CaAl2 (cubic Laves): share of Al replaced by Li required for a specified volume per atom

Calculations with PBEsol in VASP are used to find the share of Al replaced by Li at which CaAl2 (cubic Laves) has a volume per atom of 26.323 Å³, within 0.300 Å³. The set of permitted settings is limited to 0, 25, 62.5, 87.5 and 100 %.

The initial run is made at 62.5 % and gives 23.205 Å³. The value is below the target, and the direction is not yet known. A second run is made at 87.5 %, giving 25.552 Å³. From the last two runs, a linear estimate places the target at about 96 %. At 100 %, the nearest setting available, the result is 27.145 Å³. Between 87.5 % and 100 % the result passes the target of 26.323 Å³, but both values stay outside the tolerance and no further setting is available. The best result is 25.552 Å³, at 87.5 %. A straight line through the two results reaches the target at about 94 %.